We look for the share of Ca replaced by Mg that brings the lattice parameter a of Ca4LiB3N6 (Im-3m) to 6.804 Å, within 0.020 Å, using PBEsol calculations in Quantum ESPRESSO 7.5. Each candidate setting must come from this list: 0, 25, 50, 75 and 100 %.

A first calculation at 100 % yields 6.620 Å.

No setting lies past the first one, and that first run gives a value that is too low. The search therefore turns to the remaining side and tries 50 %, which produces 6.805 Å.

That meets the target of 6.804 Å within the tolerance, so no further runs are needed.